Searching among sheets that contain indium for a chosen interlayer binding energy

Among 9 sheets that contain indium, the aim is one with an interlayer binding energy of 0.336 J/m², give or take 0.005 J/m². The interlayer binding energy is calculated with PET-OMat-S+D3(BJ) in UPET 0.3.1 for one candidate after another. Previous calculations supply the layer spacing for all of the candidates, collected here.

```
candidate,form,layer spacing (Å)
In2SeS,"turned 180°, Se over S",8.915
AlInO3,"turned 180°, O over a deeper O",7.382
InTe,"turned 180°, Te over a hollow",8.582
InSe,"turned 180°, Se over a hollow",8.232
InS,"turned 180°, S over S",8.780
GaInS2,"parallel, S over a deeper S",7.854
GaInTeS,"parallel, S over Ga",8.100
InSbTeSe2,"parallel, Te over Se",10.364
GaInSeS,"turned 180°, Se over In",8.048
```

For sheets that contain indium, earlier calculations suggest that the interlayer binding energy is mostly lower when the layer spacing is larger. The choice of candidates follows that trend. The first candidate is In2SeS, and its interlayer binding energy comes out as 0.185 J/m². To bring the value up, a crystal with a smaller layer spacing is chosen: AlInO3, at 7.382 Å. It gives 0.338 J/m². This is the crystal the search was looking for, found after two runs.